**Looking through crystals that contain vanadium for a given formation energy**

The task here is to find, among 14 crystals that contain vanadium, a crystal whose formation energy is -2.716 eV/atom within 0.100 eV/atom. Each candidate is calculated in turn with PBEsol in SIESTA 5.4.2.

Earlier calculations provide the mean nearest-neighbour distance of every candidate. These values are collected in the following table.

\begin{tabular}{lrr}
\hline
candidate & structure & mean nearest-neighbour distance (Å) \\
\hline
TaNb2VN4 & P3m1 & 2.168 \\
TaVTe4 & P2/m & 2.726 \\
TaVC & P-3m1 & 2.102 \\
TiVW2S8 & Cmm2 & 2.323 \\
ZrV2 & cubic Laves & 2.721 \\
VGaFe2 & Heusler & 2.453 \\
TiTaV2Si4 & Pmm2 & 2.552 \\
V3CdN & Pm-3m & 2.154 \\
VW2Mo3C6 & P3m1 & 2.167 \\
VAlN2 & P-4m2 & 1.915 \\
CsV2P2 & I4/mmm & 2.609 \\
TiTa2VO8 & Cm & 1.892 \\
V2NiPt3Si2 & Pm & 2.392 \\
TiVSi2 & P2\_1/m & 2.435 \\
\hline
\end{tabular}

Among crystals that contain vanadium, a larger mean nearest-neighbour distance mostly goes with a higher formation energy, as earlier results show. This tells us which candidates to try first.

The search opens with V2NiPt3Si2, which gives -0.520 eV/atom. Since the value is too high, we choose TiTa2VO8, which has a smaller mean nearest-neighbour distance of 1.892 Å. The calculation yields -2.937 eV/atom. If the value changed linearly with the mean nearest-neighbour distance, the target would lie at about 1.938 Å. Of the candidates still open, VAlN2 (1.915 Å) is the closest, and it gives -1.209 eV/atom. Here the search stops with no hit. The rule behind the search, applied to the results gathered so far, calls for a mean nearest-neighbour distance between 1.892 Å and 1.915 Å. No candidate left untried lies between these bounds. The best result obtained is still that of TiTa2VO8, which gave -2.937 eV/atom.